## A target formation energy among crystals of space group Pbcn

Among 8 crystals of space group Pbcn, the aim is one with a formation energy of -2.655 eV/atom, give or take 0.090 eV/atom. The formation energy is calculated with PBEsol in GPAW 26.7.0 for one candidate after another. For every candidate, the volume per atom is known from previous calculations:

| candidate | volume per atom (Å³) |
|---|---|
| ZrO2 | 12.1 |
| Ta2C | 13.6 |
| Mo2C | 12.2 |
| Al2O3 | 8.5 |
| GeO2 | 9.3 |
| SiO2 | 7.8 |
| SnO2 | 11.9 |
| CdCl2 | 23.9 |

A useful pattern holds for crystals of space group Pbcn in earlier results: a larger volume per atom mostly comes with a higher formation energy.

To begin, Ta2C is calculated. Its formation energy is -0.621 eV/atom.

Too high, then. Next is SiO2, whose volume per atom of 7.8 Å³ is smaller, and it yields -2.675 eV/atom.

That matches the target of -2.655 eV/atom, so this crystal is the one sought.